Biaxial strain in the (110) plane as a means of fixing the density of TiO2 (I4_1/amd)

This experiment determines, with Buckingham in LAMMPS 22 Jul 2025, the biaxial strain in the (110) plane at which TiO2 (I4_1/amd) has a density within 0.006 g/cm³ of 3.977 g/cm³. Only the settings -3, -2, -1 and 0 % are available for the calculations.

First setting: -3 %. Result: 4.022 g/cm³. At this stage the result is too high, and stretching a crystal usually lowers its density. Setting -2 % is therefore run next. It gives 3.980 g/cm³. That lies within the tolerance, and no further runs are needed.